### Which of the crystals that contain nitrogen has the effective electron mass we are after?

Which of 12 crystals that contain nitrogen has an effective electron mass of 0.291 mₑ, within 0.020 mₑ? To find out, we calculate the effective electron mass with SCAN in VASP, one candidate at a time.

The band gap of every candidate is known from previous calculations. Here they are:

```json
[
  {"candidate": "Al2GaInN4 (Pm)", "band gap (eV)": 2.07},
  {"candidate": "BaTaNO2 (P4mm)", "band gap (eV)": 1.85},
  {"candidate": "YAl3InN5 (Imm2)", "band gap (eV)": 1.88},
  {"candidate": "In3BN4 (P3m1)", "band gap (eV)": 0.38},
  {"candidate": "AlBAsN (R3m)", "band gap (eV)": 0.58},
  {"candidate": "ScAlN2 (P4/mmm)", "band gap (eV)": 1.12},
  {"candidate": "Sc2AlGaN4 (I-4)", "band gap (eV)": 3.16},
  {"candidate": "InBN2 (P-4m2)", "band gap (eV)": 1.08},
  {"candidate": "ScAl2GaN4 (P4/mmm)", "band gap (eV)": 1.22},
  {"candidate": "NaCNO (R3m)", "band gap (eV)": 4.95},
  {"candidate": "NaGeNO (R3m)", "band gap (eV)": 0.69},
  {"candidate": "Mg3SiSn2N6 (P31m)", "band gap (eV)": 0.30}
]
```

Previous results give us a rule of thumb for crystals that contain nitrogen. When their band gap is larger, their effective electron mass is mostly larger too, and this guides the choice.

The first candidate is InBN2, with an effective electron mass of 0.177 mₑ. Since the value falls short, we look for a larger band gap and choose ScAlN2, with 1.12 eV. Its result is 0.278 mₑ. That settles it: this crystal is the one we were after.